This search asks which of 13 crystals that contain sodium has a band gap of 4.942 eV to within 0.080 eV. Candidates are calculated one by one with HSE06, using VASP. The known mean atomic mass of each candidate is given in the following table.

<table>
<tr><th>candidate</th><th>structure</th><th>mean atomic mass (u)</th></tr>
<tr><td>NaBeSb</td><td>P6_3/mmc</td><td>51.3</td></tr>
<tr><td>NaFeAs2O6</td><td>R3</td><td>32.5</td></tr>
<tr><td>Na3PSe4</td><td>I-43m</td><td>52.0</td></tr>
<tr><td>NaBeAs</td><td>P6_3/mmc</td><td>35.6</td></tr>
<tr><td>Na2TiZnSe3S</td><td>Cm</td><td>53.5</td></tr>
<tr><td>Na5LiSb2</td><td>P4/mmm</td><td>45.7</td></tr>
<tr><td>Na2CO3</td><td>P6_3/mmc</td><td>17.7</td></tr>
<tr><td>NaBeBi</td><td>P6_3/mmc</td><td>80.3</td></tr>
<tr><td>NaGa2AgSe4</td><td>I-4</td><td>73.3</td></tr>
<tr><td>KNaTaNbO6</td><td>Pmmm</td><td>43.2</td></tr>
<tr><td>KNaNb2O6</td><td>Pmma</td><td>34.4</td></tr>
<tr><td>NaAl2AgSe4</td><td>I-4</td><td>62.6</td></tr>
<tr><td>NaBeP</td><td>P6_3/mmc</td><td>21.0</td></tr>
</table>

In earlier results for crystals that contain sodium, a higher mean atomic mass usually came with a smaller band gap. The search makes use of this.

1. Our first choice is NaBeP, with a result of 2.168 eV.
2. This is too low, so we go to a crystal with a lower mean atomic mass: Na2CO3, whose mean atomic mass is 17.7 u. It gives 4.997 eV.

So this is the crystal that matches the target of 4.942 eV, and the search ends.